**Tuning the mean nearest-neighbour distance of Pt2SiGe (P4/mmm) by pressure**

The question was at which pressure the mean nearest-neighbour distance of Pt2SiGe (P4/mmm) reaches 2.6450 Å, within 0.0020 Å. We answered it with PET-OMat-S calculations in UPET. The possible settings were 0, 2, 4 and 8 GPa, and runs were restricted to these.

At 0 GPa, the first calculation gave 2.6613 Å. Because pressure usually brings the atoms closer together and the last result was too high, the next setting followed directly: 4 GPa. Its run gave 2.6412 Å. The results at 0 GPa and 4 GPa bracketed the target. A run at 2 GPa, in between, gave 2.6507 Å. No setting met the target. 2 GPa and 4 GPa are neighbours among the available settings and their results bracket 2.6450 Å, but neither was within the tolerance. The closest was 4 GPa, with 2.6412 Å. A straight line between the two results reaches the target at about 3.2 GPa.